Here the search runs over 9 films with (11-20) faces: the aim is an ionisation energy of 5.217 eV, within 0.060 eV, and each candidate is calculated on its own with PBE in Quantum ESPRESSO.

The band gap of every candidate is known from earlier calculations and is listed here.

```
candidate	crystal structure	film	band gap (eV)
MgZnSe2(11-20)	R3m	6.2 Å	2.2
Mg3ZnO4(11-20)	R-3m	4.5 Å	0.6
SnPb2Se2S(11-20)	P3m1	8.6 Å	1.0
Al4TeSeC2(11-20)	–	7 Å, Se at the surface	0.9
ZnCdHgS3(11-20)	P3m1	4.1 Å	1.9
MgZnO2(11-20)	R3m	9.8 Å	1.9
InN(11-20)	wurtzite	3.6 Å	1.1
LiHF2(11-20)	R-3m	7.6 Å	7.3
Na3Li3Bi2(11-20)	P-6m2	10.4 Å	0.4
```

Looking at earlier results for films with (11-20) faces, a larger band gap generally comes with a higher ionisation energy. This trend, limited to films with (11-20) faces, shapes the search.

The search opens with MgZnO2(11-20), and the result is 5.542 eV.

Since the value is above the target, a crystal with a smaller band gap comes next. SnPb2Se2S(11-20), whose band gap is 1.0 eV, yields 4.477 eV.

The result falls short, pointing to a crystal with a larger band gap. We take InN(11-20), at 1.1 eV, and obtain 5.449 eV.

The search ends here without a match. Judging by the results so far and the rule that steered the search, the crystal we are after should have a band gap between 1.0 eV and 1.1 eV, yet none of the candidates still untried falls in that window. The nearest result came from InN(11-20), at 5.449 eV.